Which strain along [0001] under uniaxial stress puts the mean nearest-neighbour distance of Te (P3_121) at 2.825 Å, allowing 0.001 Å either way? Runs with r2SCAN-L in VASP 6.6.1 provide the answer. Runs were possible at a fixed set of values, namely -1.2, 0, +1.2 and +2.4 %.

The first run, at +2.4 %, gives 2.837 Å.

The value stands too high at this point. Because stretching a crystal usually moves its atoms apart, the right move is clear. The search goes to +1.2 %. There it finds 2.831 Å.

By a linear estimate, the target lies near 0.0 %. The next run uses the closest setting, 0 %. It returns 2.825 Å.

At 0 %, the result is 2.825 Å. That meets the target of 2.825 Å. The search took three runs.